Task: find the biaxial strain in the (001) plane at which the mean nearest-neighbour distance of FeN (zinc blende) reaches 1.8362 Å, within 0.0006 Å. Calculations with PBE in GPAW answer this. Runs are possible only at -2.4, -1.2, 0, +1.2 and +2.4 %.

A first calculation at 0 % returns 1.8413 Å. Because stretching a crystal usually moves its atoms apart, a value that is too high calls for a move toward -1.2 %. There the result is 1.8376 Å.

The change helped but did not suffice. At -2.4 %, further along, the value is 1.8347 Å. Between -2.4 % and -1.2 %, two neighbouring settings, the result passes 1.8362 Å. Neither is close enough. -1.2 % is nearest, with 1.8376 Å. By a straight line, the target would be reached at about -1.8 %.